Here is how I found the thickness of a hydrogen-capped film with (111) faces at which C (diamond) has a band gap of 2.921 eV, to within 0.007 eV. All runs were done with PW91 in Quantum ESPRESSO 7.5. Runs are possible only at 6.2, 8.2, 10.3 and 12.3 Å, so that is the set of settings to choose from.

My starting point was 12.3 Å, and the result there was 2.778 eV. Since the starting run sat at the extreme end of the range and its result was already too low, the search could only move the other way. I tried 8.2 Å next and got 2.852 eV.

Going on in the same direction, to 6.2 Å, seemed the natural next step, since the last one had not gone far enough. The result there was 2.919 eV. Since this lies within the tolerance, the search was complete after three runs.